The target is a mean nearest-neighbour distance of 2.6427 Å for MgZnTe2 (R3m), with a tolerance of 0.0010 Å. The setting varied is the pressure. Each run uses PBEsol in Quantum ESPRESSO. Calculations are available only at 0, 0.5, 1 and 1.5 GPa.

The first run is at 0.5 GPa. It gives 2.6611 Å.

A result that is too high calls for a change of setting. The change is chosen because pressure usually brings the atoms closer together. 1.5 GPa is taken next. It yields 2.6423 Å.

This value is close enough to the target. The search is complete.

Interpolation between the runs puts exactly 2.6427 Å at about 1.479 GPa.